Finding the pressure that gives ZnCdSn2O4 (P4mm) a chosen density

For ZnCdSn2O4 (P4mm), the task is to find the pressure at which the density equals 6.837 g/cm³ to within 0.070 g/cm³. The runs below are PBE+D3(BJ) calculations done in VASP. The set of allowed settings is limited to 0, 1.5, 3 and 6 GPa.

As a starting point, we take 0 GPa. The result is 6.147 g/cm³.

At this point the value is too low. It is known that pressure raises the density, so the search moves to 3 GPa. The result there is 6.644 g/cm³.

The direction is right and the step too small. The next run, at 6 GPa, gives 6.986 g/cm³.

Neither 3 GPa nor 6 GPa gives a result within the tolerance, although 6.837 g/cm³ lies between their results and no setting exists between them. Of the two, 6 GPa is closer, with 6.986 g/cm³. If we draw a straight line between the two results, it meets the target at about 4.7 GPa.